The task is to find, among 12 crystals of space group I4_1/amd, a crystal whose volume per atom is 12.81 Å³ within 0.20 Å³. The calculations use PBE+U in VASP. They are done one candidate at a time.

Each candidate's mean atomic mass is known in advance, as follows:

```
candidate  mean atomic mass (u)
GdGa2Pd9                  104.5
V2AsO5                     32.1
MgCr2O4                    27.5
Ni2PO5                     28.5
GdCo9Ge2                   69.4
V2InO4                     40.1
GdMgGe2                    81.7
EuZn10Cd                   76.5
FeAl2O4                    24.8
GdIr9Ge2                  169.4
Ta2Fe2O7                   53.2
GeFe2O4                    35.5
```

Among crystals of space group I4_1/amd, a higher mean atomic mass mostly goes with a larger volume per atom. Earlier results show this. It guides which candidate to try next.

We calculate GeFe2O4 first. Its volume per atom is 11.09 Å³.

Too low. The next choice is GdCo9Ge2, whose mean atomic mass is higher, at 69.4 u. Its result is 12.78 Å³.

GdCo9Ge2 gives 12.78 Å³, close enough to 12.81 Å³. We stop here, after two runs.